Matching a target elastic constant C44 within a set of crystals of space group P3m1

Target: an elastic constant C44 of 159 GPa, within 6 GPa, among 17 crystals of space group P3m1. Candidates are calculated one at a time with PET-OMat-S in UPET 0.3.1. Earlier calculations give the following values of mean nearest-neighbour distance for the candidates.

```
candidate,mean nearest-neighbour distance (Å)
Al3Ga2InP6,2.40
Zn5HgTeSe5,2.52
Ge7C,2.31
HfV2WN4,2.13
In3Sb2P,2.73
VSnPbC,2.25
TaW2CN2,2.19
Al6SbP5,2.41
RuW3N4,2.01
Ni2RhRu,2.53
RbNaNbSe2,2.87
VMoAs2,2.52
Zn2Be2Te2SeS,2.40
AlCuIr2,2.60
Ta4WCN4,2.21
Zn4Cd4Te7Se,2.68
Cd7HgSe8,2.69
```

Among crystals of space group P3m1, a larger mean nearest-neighbour distance mostly goes with a lower elastic constant C44, according to earlier results. The search uses this. Candidate 1, Cd7HgSe8: elastic constant C44 14 GPa. Below target. HfV2WN4, whose mean nearest-neighbour distance is smaller at 2.13 Å, gives 199 GPa. Linear estimate: target at mean nearest-neighbour distance ≈ 2.25 Å. The closest remaining candidate, VSnPbC at 2.25 Å, gives 21 GPa. A straight line through the last two results puts the target at a mean nearest-neighbour distance of about 2.16 Å. Nearest among those left: TaW2CN2 (2.19 Å), giving 160 GPa. With a target of 159 GPa, this crystal meets the criterion, and no further crystals are needed.